# Matching a wanted minimum direct gap within a set of crystals that contain calcium

This brief records a search among 9 crystals that contain calcium for a minimum direct gap of 2.174 eV (tolerance 0.090 eV). Each candidate is calculated in turn with VASP at the PBEsol level. The formation energy of each candidate is known from earlier calculations and is listed below.

```
candidate           formation energy (eV/atom)
SrCaHf2O6 (Pmm2)                       -3.4279
Ba3CaTa2O9 (P-3m1)                     -3.1421
Ca2AsI (P3m1)                          -1.4372
CaMgS2 (R-3m)                          -1.8253
Ca2FeH6 (Fm-3m)                        -0.6233
Ca2InSbO6 (P4/mmm)                     -2.0571
SrCaZrHfO6 (F-43m)                     -3.3528
SrCaTi2O6 (P4mm)                       -3.2514
SrCaGe (Pnma)                          -0.6369
```

Previous calculations on crystals that contain calcium show that a smaller minimum direct gap is mostly found together with a higher formation energy. The next candidate is chosen with this in mind.

1. Calculation begins with SrCaZrHfO6, which gives 3.448 eV.
2. The value lies above the target. Moving to a higher formation energy, the next choice is Ca2InSbO6 (formation energy: -2.0571 eV/atom), with the result 2.176 eV.

This candidate satisfies the target within the tolerance, which completes the search after two runs.